For AlGa2AsP2 (P3m1), the biaxial strain in the (0001) plane is sought at which the volume per atom equals 22.0 Å³ within 0.1 Å³. The search uses GFN1-xTB as implemented in tblite 0.8.0. Runs may be carried out at -3.6, -2.4, -1.2 and 0 %, and at no other settings.

At 0 %, the starting point, the result is 22.4 Å³. The value so far is too high. Since stretching a crystal usually gives it more volume, the next setting lies on the side this indicates, and -1.2 % gives 22.0 Å³. The target is reached to within tolerance, and the search ends.